Identification of a crystal with the required density among crystals that contain boron

Among 9 crystals that contain boron, one with a density of 5.19 g/cm³ within 0.06 g/cm³ is searched for. Each candidate is calculated in turn with LDA using GPAW 26.7.0. The mean atomic mass, already known for each candidate, is listed below.

| candidate | structure | mean atomic mass (u) |
|---|---|---|
| B4SbP3 | Amm2 | 32 |
| In2BAsP2 | I-4m2 | 63 |
| BP | P6_3/mmc | 21 |
| GaBSb2 | P-4m2 | 81 |
| LaB3C3 | R3m | 30 |
| Al2In4B2SbAs7 | Amm2 | 74 |
| GeB4 | R-3m | 23 |
| CuBO2 | I-42d | 27 |
| InB3N4 | P-43m | 25 |

Among crystals that contain boron, a higher mean atomic mass has mostly been found together with a higher density in earlier calculations, and the search is guided accordingly. GeB4 is calculated first, giving 4.15 g/cm³. Too low. A higher mean atomic mass is chosen next, that of B4SbP3 (32 u), which yields 4.20 g/cm³. This is too low, so a crystal with a higher mean atomic mass is taken next: In2BAsP2, with 63 u. It gives 5.16 g/cm³. This crystal is therefore the one that was sought, and the search ends.